Target: a density of 3.87 g/cm³ ± 0.30 g/cm³. Candidates: 13 crystals of space group Imm2. Method: PBEsol, VASP 6.6.1, one candidate per run. Known mean atomic mass of the candidates:

\begin{tabular}{lr}
\hline
candidate & mean atomic mass (u) \\
\hline
AgSi2P3 & 42.83 \\
Sr4Au4Bi2AsP & 138.52 \\
ZnCdHgS3 & 79.09 \\
ZnTl3 & 169.63 \\
CsRbAl2BrCl5 & 52.95 \\
Ta3Nb2Si4C & 85.30 \\
Ta3WN4 & 97.84 \\
Ga2MoB2 & 51.40 \\
In3SbN2 & 82.37 \\
Al2GaBi3 & 125.10 \\
K2TaNbO6 & 44.80 \\
Ga5As3P2 & 63.53 \\
ScGaCu2O4 & 38.22 \\
\hline
\end{tabular}

For crystals of space group Imm2, previous results show that the density is mostly higher where the mean atomic mass is higher. The next candidate is chosen with this in mind.

The calculation of Sr4Au4Bi2AsP, as first candidate, yields 8.72 g/cm³. This is too high, so a crystal with a lower mean atomic mass is taken next: ZnCdHgS3, with 79.09 u. It gives 5.70 g/cm³. Linear estimate from the last two results: a mean atomic mass of about 43.08 u. The closest candidate left is AgSi2P3, at 42.83 u, which gives 3.72 g/cm³. The result matches the target of 3.87 g/cm³, so this crystal is the one looked for, found after three runs.